Selecting from crystals of space group R-3m that contain nitrogen by phonon-limited resistivity at 300 K

Using the unnamed code with r2SCAN, we go through 13 crystals of space group R-3m that contain nitrogen, one at a time, to find a phonon-limited resistivity at 300 K of 28.6 μΩ cm within 1.0 μΩ cm. Here is the Drude plasma energy of each candidate, as found in earlier calculations.

| candidate | Drude plasma energy (eV) |
|---|---|
| Ti2AlN | 3.8 |
| Mg2InN | 5.1 |
| LaHfN2 | 5.3 |
| YZrN2 | 6.2 |
| ScZrN2 | 6.5 |
| LaZrN2 | 5.4 |
| Hf3N2 | 3.6 |
| Zn2InN | 4.9 |
| Ti3N2 | 2.8 |
| LuZrN2 | 6.4 |
| ZrHfN2 | 7.9 |
| YHfN2 | 6.4 |
| HfTiN2 | 7.1 |

Earlier results for crystals of space group R-3m that contain nitrogen show that those with a higher Drude plasma energy mostly have a lower phonon-limited resistivity at 300 K. We use this to guide the choice. We start with ZrHfN2, whose phonon-limited resistivity at 300 K comes out as 19.0 μΩ cm. With the result below the target, the next choice is ScZrN2, which has a lower Drude plasma energy of 6.5 eV. Its result is 13.4 μΩ cm. With ScZrN2, the result went the wrong way, so the Drude plasma energy clearly is not the whole story. We keep searching. We need to go up, so we try a lower Drude plasma energy: Ti2AlN at 3.8 eV, which gives 22.3 μΩ cm. Since the result is below the target, we pick a crystal with a lower Drude plasma energy, namely Ti3N2 (2.8 eV). It gives 42.1 μΩ cm. A linear estimate from the last two results points to a Drude plasma energy near 3.5 eV. Among those left, Hf3N2 is closest with 3.6 eV, and its result is 29.0 μΩ cm. With this result within the tolerance, we have found our crystal after five runs in total.